One at a time, 10 crystals that contain oxygen are calculated with PBE+D3(BJ) in Quantum ESPRESSO until one shows a band gap of 4.563 eV, within 0.200 eV. Before these calculations, the structures were relaxed with another method, PBE. Already known for each candidate is the mean atomic mass, given in the following table.

| candidate | structure | mean atomic mass (u) |
|---|---|---|
| KNO3 | R3m | 20.22 |
| SiO2 | rutile | 20.03 |
| AlGaIn2O6 | Pm | 42.23 |
| MgZnCdO3 | Cm | 41.68 |
| MgZnSi2O6 | R3 | 24.18 |
| GeO2 | P3_121 | 34.88 |
| MgO | rock salt | 20.15 |
| MgCuO2 | P-6m2 | 29.96 |
| Lu2GaInO6 | P-6m2 | 63.05 |
| MgZn4CuO6 | P3m1 | 37.11 |

Earlier results for crystals that contain oxygen show that those with a higher mean atomic mass mostly have a smaller band gap, which guides the choice among these candidates. The first candidate is SiO2, and its band gap comes out as 5.082 eV. Since the result is too high, the next candidate has a higher mean atomic mass. This is MgZnSi2O6, at 24.18 u, and it gives 4.373 eV. Since this is within the tolerance of the target value, this crystal is the one that was looked for, found after two runs.